# Screening of crystals that contain hafnium for a target elastic constant C44

From 12 crystals that contain hafnium, a crystal with an elastic constant C44 of 105.6 GPa, within 7.0 GPa, was sought. Each candidate was calculated individually with PET-OMAD-S in UPET. For each candidate, the formation energy was already available from earlier calculations and is listed here.

| candidate | structure | formation energy (eV/atom) |
|---|---|---|
| HfAgSn | P-62m | −0.18 |
| HfNbC | R3m | −0.61 |
| Hf4Ta5VSi6 | P3 | −0.69 |
| HfSi5C6 | R3 | −0.16 |
| HfCdAu2Sn2 | R3m | −0.28 |
| Hf2Ti2CN | I-4m2 | −1.01 |
| Hf2TiC2N | P-3m1 | −1.34 |
| HfMoN2 | P4/mmm | −1.11 |
| Hf3NbN4 | R-3m | −1.75 |
| HfZnCu2S4 | I-4 | −0.81 |
| ZrHfTiN3 | P3m1 | −1.94 |
| Hf2Au | I4/mmm | −0.45 |

Among crystals that contain hafnium, earlier results showed that the elastic constant C44 was mostly lower where the formation energy was higher, and candidates were chosen accordingly. The first candidate was HfCdAu2Sn2, for which the elastic constant C44 came out as 21.5 GPa. The next candidate, Hf2Ti2CN, was chosen for its lower formation energy of −1.01 eV/atom, because the previous value was too low. It gave 89.2 GPa. Fitting a straight line to the last two points gave a formation energy of roughly −1.19 eV/atom for the target. The candidate nearest to this, HfMoN2 (−1.11 eV/atom), gave 94.6 GPa. The value was below the target. A crystal with a lower formation energy, Hf2TiC2N at −1.34 eV/atom, was calculated next and yielded 195.5 GPa. No further candidate was calculated. Taken together, the results and the search rule indicated formation energy between −1.34 eV/atom and −1.11 eV/atom for the wanted crystal, yet no untried candidate had a value there. Of all the results, that of HfMoN2 came closest, with 94.6 GPa.